The question considered here is which biaxial strain in the (0001) plane gives FeCo7 (P-6m2) a mean nearest-neighbour distance of 2.4606 Å, to within 0.0007 Å. It is answered with SevenNet-l3i5 calculations carried out in SevenNet. The set of settings at which calculations were possible is limited to -0.8, 0, +0.8 and +1.6 %.

The starting point is 0 %, for which the calculation returns 2.4555 Å.

The search has so far produced a value that is too low. As stretching a crystal usually moves its atoms apart, the next run is made at +0.8 %, which returns 2.4587 Å.

A straight line through the last two results reaches the target at about +1.27 %. The nearest available setting is +1.6 %, which gives 2.4605 Å.

With this result inside the tolerance, the search is complete after three runs.